Using LDA in Quantum ESPRESSO, we calculate the change in volume per atom of 10 point defects in crystals that contain boron one at a time until we find one that reaches 6.769 % within 0.300 %.

The following table summarises the distance to the site's neighbours for all candidates, as obtained in earlier calculations.

| candidate | crystal structure | defect | mean distance to neighbours (Å) |
|---|---|---|---|
| LaNiBN | P4/nmm | Zn-doped, cell of 32 atoms | 2.170 |
| Ni2B | I4/mcm | 25% S | 2.185 |
| MoB2 | P6_3/mmc | 12.5% C | 1.693 |
| LaYRh6B2 | P4/mmm | 16.7% Ir | 2.091 |
| Fe2CoNiB4 | Pm | 25% Al | 2.336 |
| WMoB4 | R3m | N-doped, cell of 24 atoms | 1.664 |
| AlB5N6 | Cm | P-doped, cell of 48 atoms | 1.832 |
| TiB2 | P6/mmm | 12.5% Nb | 2.373 |
| CsZnBP2O8 | P-1 | As-doped, cell of 26 atoms | 1.709 |
| YB4 | P4/mbm | C-doped, cell of 40 atoms | 1.657 |

Within point defects in crystals that contain boron, earlier results show that a larger change in volume per atom is mostly found together with a larger distance to the site's neighbours, and we let this guide the choice.

Beginning with LaYRh6B2 with 16.7% Ir, we find a change in volume per atom of 0.404 %. To raise the result, a candidate with a larger distance to the site's neighbours is selected: Fe2CoNiB4 with 25% Al (2.336 Å), giving 16.105 %. A straight line through the last two results puts the target at a distance to the site's neighbours of about 2.190 Å. Of the crystals left, Ni2B with 25% S comes nearest, with 2.185 Å, and it gives 6.825 %. With this result inside the tolerance, we have found the crystal we were looking for.